**Sc3GaN4 (P4/mmm): setting the minimum direct gap by shear strain between [100] and [001]**

This section looks for the shear strain between [100] and [001] that brings the minimum direct gap of Sc3GaN4 (P4/mmm) to 0.557 eV within 0.004 eV. Each run is an r2SCAN calculation in VASP. The settings we are able to run are 0, +1.2, +2.4 and +3.6 %, and no others.

Starting at +2.4 %, we obtain 0.593 eV.

That is too high. One run does not tell us which way to go, so we make a second run at +3.6 %, which gives 0.558 eV.

The result lies within the tolerance, which completes the search.